For MgWO4 (P2/c), the question is which biaxial strain in the (100) plane gives a band gap of 3.61 eV within 0.01 eV. It is answered with r2SCAN calculations, run in VASP 6.6.1. Runs are possible at -0.8, 0, +0.8 and +1.6 %, and not at any setting in between.

The result of the first run, at 0 %, is 3.64 eV. With the result too high and only one point so far, a second run at −0.8 % is needed. It yields 3.66 eV. The change went the wrong way. A run at +1.6 %, on the other side, follows and gives 3.58 eV. The last two results, joined by a straight line, reach the target at about +0.70 %. A run at +0.8 %, the nearest setting, gives 3.61 eV. This is within the tolerance of the target, so the search ends after four runs.